The aim is to find the share of Li replaced by La at which LiAg (CsCl type) has a volume per atom of 15.41 Å³ within 0.60 Å³, using PW91 calculations in SIESTA. Runs are available only at 0, 25, 50, 75 and 100 %.

At 50 %, the starting point, the result is 23.13 Å³. Above target. A second point at 75 % is needed to see the direction and gives 25.43 Å³. The direction was wrong. A run at 0 %, on the opposite side, gives 15.69 Å³. The value falls inside the tolerance, and the search ends here.